Which of 11 crystals of four elements has a band gap within 0.20 eV of 2.98 eV? Candidates are calculated one by one with HSEsol in VASP 6.6.1. All structures had previously been relaxed with r2SCAN. The candidates and their known mean atomic mass are as follows.

```
candidate           mean atomic mass (u)
K2LiSbCl6 (Fm-3m)                     42
Ag2HgSiTe4 (I-42m)                   119
ZrHfTi6O16 (Pmmm)                     34
La2SiGeO7 (Cm)                        45
Sc2HfGeO7 (Cm)                        41
LaNbSi2O8 (I-4m2)                     35
TiV2WO8 (P2)                          38
AlGa2SbAs2 (P3m1)                     73
Ta2NbVO10 (Pm)                        48
CdSn4Te3S2 (I4mm)                    103
ZrSn2Pb3O9 (Pmm2)                     73
```

The candidates are crystals of four elements. For such crystals of four elements, earlier results link a higher mean atomic mass with a smaller band gap in most cases. The choice relies on this link.

La2SiGeO7 is calculated first and gives 5.90 eV. To bring the value down, ZrSn2Pb3O9 is calculated next, with a higher mean atomic mass of 73 u. It yields 3.09 eV. The result matches the target of 2.98 eV within the tolerance, so this crystal is the one sought.